A search of crystals that contain gallium by band gap

The question is which of 9 crystals that contain gallium has a band gap of 6.176 eV, within 0.100 eV. I calculated the band gap for one candidate at a time, with r2SCAN0 in VASP 6.6.1. Before these calculations, the structures were relaxed with PBEsol. For all candidates, the mean atomic mass is known beforehand:

| candidate | mean atomic mass (u) |
|---|---|
| Ga2AsP (R3m) | 61.3 |
| GaInAs2 (P-4m2) | 83.6 |
| GaAgO2 (P6_3/mmc) | 52.4 |
| GaAl3N4 (Cm) | 25.8 |
| Sc3GaN4 (Cmmm) | 32.6 |
| Sc6Al4GaInN12 (P-1) | 30.4 |
| ScAl6GaN8 (P1) | 24.3 |
| Sc4Al3GaO12 (R3) | 26.1 |
| GaN (wurtzite) | 41.9 |

Among crystals that contain gallium, a higher mean atomic mass mostly goes with a smaller band gap. That is what earlier results show. It guided my choice here.

1. I started with GaInAs2, which gives 1.588 eV.
2. Too low, so I picked Sc3GaN4, whose mean atomic mass is lower at 32.6 u. Its result is 2.586 eV.
3. That is too low. So the next candidate has a lower mean atomic mass: ScAl6GaN8, at 24.3 u. It gives 6.125 eV.

That settles it, after three runs in total.